### Search over share of Si replaced by Sn for a given lattice parameter a of SiC (zinc blende)

Which share of Si replaced by Sn brings the lattice parameter a of SiC (zinc blende) to 4.69 Å, within 0.03 Å? Calculations with PBEsol, done in VASP, settle this. Runs are possible only at 0, 25, 50, 75 and 100 %.

At 100 %, the first run gives 5.03 Å.
Run 1 was at an end of the available range. The value was too high. The search continues on the one remaining side. Setting 75 % gives 4.86 Å.
Drawing a straight line through the last two results points to about 50 %. The next run is at 50 %, the nearest possible. It gives 4.69 Å.
The target 4.69 Å is met within the tolerance. The search ends here.